We want to find the strain along [100] under uniaxial stress at which Ge4TeSe2S (Pm) has a minimum direct gap of 0.77 eV, give or take 0.01 eV. To do so, we run calculations with LDA in GPAW. The crystal structures used here had been relaxed beforehand with a different method, r2SCAN+rVV10. It helps to keep in mind that the calculations cover just -1.5, -0.75, 0, +0.75 and +1.5 %, and nothing beyond these settings.

We begin at 0 %, which gives 0.79 eV. The value is above the target, but from one run we cannot yet tell which way the setting should change. A second run at +0.75 % gives 0.82 eV.

Following a straight line through the latest two runs leads to roughly -0.50 %. At -0.75 %, the closest setting, the value is 0.76 eV. With this, the target of 0.77 eV is met within the tolerance, and no further runs are needed.

The following table gathers the runs from the account above, from first to last.

| strain (%) | minimum direct gap (eV) |
|---|---|
| 0 | 0.79 |
| 0.75 | 0.82 |
| -0.75 | 0.76 |